Choice of strain along [11-20] under uniaxial stress for a required transverse strain in TaPb2BiO6 (R-3)

Task: find the strain along [11-20] under uniaxial stress at which the transverse strain of TaPb2BiO6 (R-3) reaches -0.367 %, within 0.070 %. Calculations use MACE-MPA-0 in MACE 0.3.16. The run grid is fixed at -2, -1, +1 and +2 %. Points between these settings cannot be run.

At -2 %, the first calculation gives 0.793 %. Current result: too high. From physics, a crystal that is stretched in one direction usually shrinks across it. So the search moves to +1 %. Result: -0.361 %. The target was -0.367 %. This result is within the tolerance, so the search stops.